# The entropy at 298 K across crystals that contain palladium and the search for a target value

We search 16 crystals that contain palladium for one with an entropy at 298 K of 43.6 J/(K·mol of atoms) to within 0.6 J/(K·mol of atoms). Candidates are calculated one after another using PET-OMAD-S in UPET.

As a guide, the known values of the mean atomic mass are listed below for each candidate.

| candidate | mean atomic mass (u) |
|---|---|
| LiPd (WC type) | 56.68 |
| LiSc3Pd4 (Im-3m) | 70.94 |
| CaPd2P2 (Fmmm) | 62.97 |
| PdRh3 (Cu3Au type) | 103.79 |
| PdTe (NiAs type) | 117.01 |
| PdPt (P4/mmm) | 150.75 |
| YPdBi (half-Heusler) | 134.77 |
| Cd3Pd2 (P-3m1) | 110.01 |
| CdPdF6 (R-3) | 41.60 |
| InPd3 (I4/mmm) | 108.52 |
| Al2Pd (antifluorite) | 53.46 |
| TaPd (P4/mmm) | 143.69 |
| ScAlPd2 (Heusler) | 71.19 |
| HfAlPd2 (Heusler) | 104.58 |
| Sc2NiPdSb2 (P-4m2) | 83.09 |
| AgPd3 (Cu3Au type) | 106.78 |

Earlier results for crystals that contain palladium show that those with a higher mean atomic mass mostly have a higher entropy at 298 K. This tendency guides the choice among the candidates.

1. The first candidate is ScAlPd2, with an entropy at 298 K of 35.5 J/(K·mol of atoms).
2. Since the result is too low, the next candidate should have a higher mean atomic mass. We choose PdTe, with 117.01 u, and obtain 43.6 J/(K·mol of atoms).

No further crystals need to be examined, since this one meets the target within the tolerance.